### Which of the crystals that contain tin reaches a target band gap

The target is a band gap of 1.030 eV, with a tolerance of 0.100 eV. We compute candidates from 10 crystals that contain tin one after the other, using WC in FLEUR. The structures come from a prior relaxation with PBE. We start from the mean atomic mass, which is known for all candidates:

```
candidate             mean atomic mass (u)
MgSn3Pb2S6 (P4/mmm)                   82.3
Ba2SnPbO6 (C2/m)                      69.7
ZnSnN2 (R-3m)                         53.0
Ba2TiSnO6 (Fm-3m)                     53.7
NiCuAg2Au4Sn4 (C2/m)                 133.4
Si4GeSn3 (Cm)                         67.6
Ca2TiSnO6 (I4/m)                      34.3
SiGeSn2O8 (Cmm2)                      38.8
HfSnO4 (Cmmm)                         60.2
NiAgAu2Sn2 (Cmcm)                    133.0
```

Among crystals that contain tin, a higher mean atomic mass has mostly gone together with a smaller band gap in earlier results, and the search makes use of this.

We begin with ZnSnN2 and find 0.403 eV.

To raise the result, we pick Ca2TiSnO6, whose mean atomic mass is lower at 34.3 u. The calculation gives 2.951 eV.

This is too high, so we take a crystal with a higher mean atomic mass next: SiGeSn2O8, whose mean atomic mass is 38.8 u. It gives 1.085 eV.

With its value inside the tolerance around the target of 1.030 eV, this crystal completes the search after three runs.